Out of 9 crystals of space group Immm that contain carbon, we wanted the one whose minimum optical phonon frequency is 81.49 cm⁻¹, give or take 5.00 cm⁻¹. Each candidate was calculated in turn with PET-OMat-S, using UPET 0.3.1.

The table below lists the bulk modulus for each candidate, as known from earlier calculations.

| candidate | bulk modulus (GPa) |
|---|---|
| Li3NiC4 | 69.2 |
| Ti5CN4 | 267.0 |
| Ta4WC5 | 334.4 |
| Zr3CN2 | 232.9 |
| Ti3CN2 | 254.6 |
| HfNb2CN2 | 263.5 |
| TaNb2C3 | 294.5 |
| Hf3CN2 | 247.6 |
| Ta3NiC4 | 294.8 |

For crystals of space group Immm that contain carbon, earlier results suggest a trend: the bulk modulus and the minimum optical phonon frequency tend to move in opposite directions, so those with a higher bulk modulus mostly have a lower minimum optical phonon frequency. This guides which one to pick.

For the first run I took Ti3CN2, and the result is 236.44 cm⁻¹.

This is more than the target, which points toward a higher bulk modulus. Ta3NiC4, with 294.8 GPa, gives 93.39 cm⁻¹.

That is too high, so the next candidate should have a higher bulk modulus: Ta4WC5, with a bulk modulus of 334.4 GPa. It gives 52.96 cm⁻¹.

So the search ends here with no hit. It is worth seeing how that conclusion is reached. The results and the guiding rule together say the wanted crystal should have a bulk modulus between 294.8 GPa and 334.4 GPa, and when I checked the candidates we had not run yet, none of them fell between those values. The closest result was Ta3NiC4's, at 93.39 cm⁻¹.